Here's the question: at which biaxial strain in the (001) plane does the volume per atom of CaMgTa2N4 (I-4m2) reach 10.806 Å³, to within 0.020 Å³? We answer it with PET-OMat-S calculations in UPET. Here the choice is fixed in advance: a run is possible at -2.25, -1.5, -0.75 and 0 % and at no other setting.

The first run, at 0 %, gives 11.196 Å³.

We are too high at this point. The physics helps here: stretching a crystal usually gives it more volume. So we move to -1.5 %, and that gives 10.942 Å³.

Drawing a straight line through these two points, the target falls at roughly -2.30 %. We go to -2.25 %, the closest setting we can use, and get 10.817 Å³.

That is within the tolerance, so we stop.